Find the pressure at which ZnSnO3 (R32) has a lattice parameter a of 5.112 Å, within 0.004 Å. The runs use rigid-ion Morse in LAMMPS 22 Jul 2025. We may compute the crystal at 0, 2.5, 5 and 7.5 GPa and at no other setting.

The first run, at 0 GPa, gives 5.182 Å. Because pressure usually shortens the lattice parameters, a result that is too high calls for 2.5 GPa next. It gives 5.156 Å.

A straight line through the last two runs reaches the target at about 6.7 GPa. The nearest available setting is 7.5 GPa, which gives 5.111 Å. Close enough to 5.112 Å, within the tolerance. Done.